Using PBEsol in VASP, we determine at which biaxial strain in the (10-10) plane the mean nearest-neighbour distance of ScInN2 (R-3m) comes to 2.2505 Å, within 0.0010 Å. Calculations are available only at the following settings: 0, +1, +2 and +3 %.

Run one is made at +1 %. It gives 2.2574 Å. That lies too high. To learn which way the value moves, a second run is made at +3 %. It gives 2.2410 Å. From the last two runs, a linear estimate places the target at roughly +1.8 %. The next run is at +2 %, the closest available setting, and yields 2.2500 Å. This is within the tolerance, so the search ends here.